For Zr2TiPb3O9 (Cmmm) I looked for the pressure that gives a lattice parameter c of 3.97 Å, accepting a deviation of up to 0.01 Å. The calculations were done with LDA in CP2K. My runs are limited to 0, 3, 6 and 12 GPa.

My first setting was 0 GPa, which gives 4.01 Å.
Status: the value is too high. From physics, pressure usually shortens the lattice parameters. I therefore ran 6 GPa next, which returned 3.97 Å.
This value is acceptable, and I stopped the search.